Biaxial strain in the (001) plane as a control on the volume per atom of VWO5 (Pmn2_1)

I now ask what biaxial strain in the (001) plane brings the volume per atom of VWO5 (Pmn2_1) to 12.72 Å³, allowing a tolerance of 0.04 Å³. To find out, I carried out a series of r2SCAN calculations in VASP. Calculations are available only at the following settings: -2.4, -1.2, 0, +1.2 and +2.4 %.

The first run, at +2.4 %, gives 13.31 Å³. The value so far is too high. Since stretching a crystal usually gives it more volume, I move to 0 %, which gives 12.89 Å³.

A straight line through the last two runs reaches the target at about -1.0 %. The nearest available setting is -1.2 %, and there I obtain 12.70 Å³. With this result inside the tolerance, no further runs are needed. The search took three runs.

All of the runs discussed so far appear in the table that follows, in the order in which I performed them.

| strain (%) | volume per atom (Å³) |
|---|---|
| 2.4 | 13.31 |
| 0 | 12.89 |
| -1.2 | 12.70 |